The question was which of 11 crystals that contain iodine has a longitudinal speed of sound of 4.666 km/s, to within 0.070 km/s. I calculated the longitudinal speed of sound for one candidate at a time with LDA in SIESTA. Here are the volumes per atom of the candidates, as known from previous calculations:

```json
[
  {"candidate": "Zn2PI", "structure": "P3m1", "volume per atom (Å³)": 24.20},
  {"candidate": "Cu4ICl3", "structure": "P-43m", "volume per atom (Å³)": 19.96},
  {"candidate": "AgI", "structure": "wurtzite", "volume per atom (Å³)": 32.73},
  {"candidate": "Cs2CdPbI6", "structure": "Fm-3m", "volume per atom (Å³)": 42.60},
  {"candidate": "Li6IBrCl4", "structure": "Cmmm", "volume per atom (Å³)": 17.98},
  {"candidate": "Li3ICl2", "structure": "I4/mmm", "volume per atom (Å³)": 19.16},
  {"candidate": "MgZnPI", "structure": "P3m1", "volume per atom (Å³)": 26.45},
  {"candidate": "Sn2SbI", "structure": "P-6m2", "volume per atom (Å³)": 32.31},
  {"candidate": "MgScS2I", "structure": "I-4m2", "volume per atom (Å³)": 25.49},
  {"candidate": "MgZnAsI", "structure": "P3m1", "volume per atom (Å³)": 27.86},
  {"candidate": "Na4H3I", "structure": "Pm-3m", "volume per atom (Å³)": 21.14}
]
```

Within crystals that contain iodine, earlier results point to a lower longitudinal speed of sound for those with a larger volume per atom in most cases, so I used that as a guide.

MgZnAsI was calculated first and gave a longitudinal speed of sound of 2.999 km/s.

That is too low, so the next candidate had a smaller volume per atom: Li3ICl2, at 19.16 Å³. It gave 4.373 km/s.

Too low, so I moved to a crystal with a smaller volume per atom, namely Li6IBrCl4 (17.98 Å³), which gave 4.687 km/s.

So this is the crystal in question, and the search ended after three runs.